# Selection of crystals of space group P2_1/c by band gap

This memo describes a search among 9 crystals of space group P2_1/c for one with a band gap of 2.872 eV, within 0.090 eV. Candidates are calculated one by one with vdW-DF3-opt2 in Quantum ESPRESSO. Values of the volume per atom from earlier calculations are available for all candidates and are tabulated below.

| candidate | volume per atom (Å³) |
|---|---|
| CdH6C2 | 10.3 |
| C5F4 | 11.8 |
| H4C5 | 9.1 |
| HgH6C2 | 10.7 |
| C5Cl4 | 17.5 |
| C5Br4 | 20.8 |
| HfSe2 | 22.8 |
| HfO2 | 11.5 |
| MgH6C2 | 8.4 |

Previous results for crystals of space group P2_1/c suggest that a larger volume per atom is mostly accompanied by a smaller band gap. The next candidate is chosen on this basis. For HgH6C2, the first candidate, the calculated band gap is 4.042 eV. With the result too high, a candidate with a larger volume per atom is selected, namely C5Cl4 at 17.5 Å³. It yields 2.072 eV. With the result too low, a candidate with a smaller volume per atom is selected, namely C5F4 at 11.8 Å³. It yields 2.921 eV. The crystal sought has thus been found after three runs.